Search among crystals of space group P4_2/mnm for a given band gap

I searched 9 crystals of space group P4_2/mnm for a band gap of 4.7 eV within 0.2 eV. The band gap of each candidate was computed individually with PBEsol in the unnamed plane-wave code. Earlier calculations provide the following values of the shortest interatomic distance for the candidates.

| candidate | shortest distance (Å) |
|---|---|
| Zr2N | 2.25 |
| GaAs | 2.44 |
| ZnS | 2.29 |
| BN | 1.53 |
| WTe2 | 2.66 |
| AlN | 1.87 |
| In3Ru | 2.65 |
| GaN | 1.92 |
| BAs | 2.04 |

For crystals of space group P4_2/mnm, earlier results indicate that the band gap is mostly smaller where the shortest interatomic distance is larger. I chose the candidates accordingly.

I began with GaAs, which gave 0.5 eV. As the result was below the target, the next candidate needed a smaller shortest interatomic distance. BN, with 1.53 Å, gave 4.6 eV. With this result inside the tolerance, this crystal is the one sought, found after two runs.